At which strain along [001] under uniaxial stress does the density of AgMo (Cmmm) come to 9.73 g/cm³, within 0.01 g/cm³? Calculations with LAK, carried out in VASP, are used to answer this. Runs are possible at -1, 0, +1 and +2 %, and at no intermediate or other setting.

Starting at +2 %, the calculation gives 9.65 g/cm³. The current value is too low. It is known that stretching a crystal usually lowers its density, so the search continues with +1 %, which yields 9.69 g/cm³. A straight line through the last two runs reaches the target at about 0.0 %. The nearest available setting is 0 %, which gives 9.73 g/cm³. The target is thus met within the tolerance, and the search concludes after three runs.